# Screening of crystals that contain tin by maximum zone-centre phonon frequency without LO shift

This section looks for a maximum zone-centre phonon frequency without LO shift of 484 cm⁻¹, to within 20 cm⁻¹, among 11 crystals that contain tin. The maximum zone-centre phonon frequency without LO shift of each candidate is computed separately with AM05 in VASP 6.6.1.

For each candidate, the volume per atom from earlier calculations is given in the table.

| candidate | volume per atom (Å³) |
|---|---|
| ThPdSn (half-Heusler) | 25.17 |
| TiGe2SnO6 (P4/mmm) | 12.19 |
| Si7Sn (P-43m) | 21.67 |
| Si7Sn (Pm) | 21.63 |
| GeSn (zinc blende) | 28.94 |
| ThPtSn (half-Heusler) | 25.42 |
| Mg2Sn (antifluorite) | 25.86 |
| SnS (rock salt) | 23.71 |
| ThNiSn (half-Heusler) | 22.82 |
| HfSnC2 (P-4m2) | 15.93 |
| La3SnO (Pm-3m) | 24.88 |

Since earlier results for crystals that contain tin mostly pair a larger volume per atom with a lower maximum zone-centre phonon frequency without LO shift, the candidates are chosen accordingly. Starting with Mg2Sn, the result is 216 cm⁻¹. Being below the target, this calls for a smaller volume per atom. Si7Sn (Pm), at 21.63 Å³, gives 496 cm⁻¹. With a result inside the tolerance, this is the crystal sought, found after two runs.